We seek the biaxial strain in the plane normal to [001] for which the calculated pressure of ZnGeP2 (chalcopyrite) equals -0.97 GPa within 0.10 GPa. All runs use LDA in the unnamed code. Calculations are available only at the following settings: +0.75, +1.5, +2.25 and +3 %.

The search starts at +2.25 %. The result there is -1.98 GPa. So far the value is too low. It is known that stretching a crystal lowers the pressure in it. The search therefore moves to +1.5 %, with the result -1.35 GPa. The last two results, joined by a straight line, meet the target at about +1.05 %. At +0.75 %, the available setting closest to this, the result is -0.69 GPa. The target of -0.97 GPa falls between the results of two adjacent settings, +0.75 % and +1.5 %. Both miss the tolerance. The nearer result belongs to +0.75 % and is -0.69 GPa. On a straight line between the two results, the target is reached at about +1.07 %.